### AlP (zinc blende): setting the volume per atom with the share of P replaced by As

At what share of P replaced by As does the volume per atom of AlP (zinc blende) come to 22.15 Å³, within 0.10 Å³? Calculations with PBEsol in GPAW answer this. The available settings are limited to 0, 16.7, 66.7, 83.3 and 100 %.

The first calculation is done at 100 %. It comes out at 22.96 Å³.

The value from the first run, made at one end of the range of settings, is too high. The remaining candidates all lie on one side of it. Taking 66.7 % next, we get 22.11 Å³. The result is close enough to the target, so we are done after two runs.